Using PBE in Quantum ESPRESSO, I calculated the density of states near the Fermi level for one candidate at a time, to find which of 12 films that contain titanium reaches 1.20 states/eV per atom within 0.04 states/eV per atom. The following table gives the mean nearest-neighbour distance of the candidates, taken from earlier calculations.

```
candidate      crystal structure                     film  mean nearest-neighbour distance (Å)
Hf3Ti2C5(001)                  –  12 Å, Ti at the surface                               2.2017
TiNbCN(110)               P4/mmm                    4.4 Å                               2.0909
ZrTiN2(11-20)              P-6m2                    4.6 Å                               2.0205
TiTa2W3(100)                P2/m                    5.6 Å                               2.6147
Zr2Ti3N5(100)               C2/m                    9.0 Å                               2.0529
Ti3NbN4(100)              I4/mmm                    6.4 Å                               2.0679
TiC(110)               rock salt                   15.3 Å                               2.1242
TiAlNiRu(110)               P4mm                    6.5 Å                               2.5197
TiW(010)                    Cmmm                   11.4 Å                               2.7027
TiPd(110)                   Pmma                    9.6 Å                               2.6125
TiNbN2(11-20)              P-6m2                    8.9 Å                               2.0777
TiCu(110)                 P4/nmm                    6.6 Å                               2.5576
```

In earlier results for films that contain titanium, the mean nearest-neighbour distances and densities of states near the Fermi level mostly rise together, a larger mean nearest-neighbour distance going with a higher density of states near the Fermi level. I used this when choosing among the candidates.

The first candidate was Hf3Ti2C5(001), for which the density of states near the Fermi level came out as 0.18 states/eV per atom. This value is too low. A larger mean nearest-neighbour distance was called for, so I chose TiW(010), at 2.7027 Å, which gave 1.45 states/eV per atom. A linear estimate from the last two results gives a mean nearest-neighbour distance of about 2.6041 Å. The closest remaining candidate is TiPd(110), with 2.6125 Å, which gave 1.22 states/eV per atom. This is the crystal sought. The search took three runs in total.